The question is simple to state: what biaxial strain in the (001) plane gives MgZn2CdS4 (I-42m) a band gap of 2.468 eV, to within 0.007 eV? Calculations with SCAN+rVV10 in VASP provide the answer. All structures come from an earlier relaxation with HSE06. The settings at which I am able to carry out runs are 0, +0.75, +1.5 and +2.25 %.

I begin at 0 %, which gives 2.499 eV.
My first run used a setting at the end of the range, and its value came out too high. Only settings on one side remain, so I try +0.75 % next, which gives 2.466 eV.
That is close enough to the target of 2.468 eV, and I stop after two runs.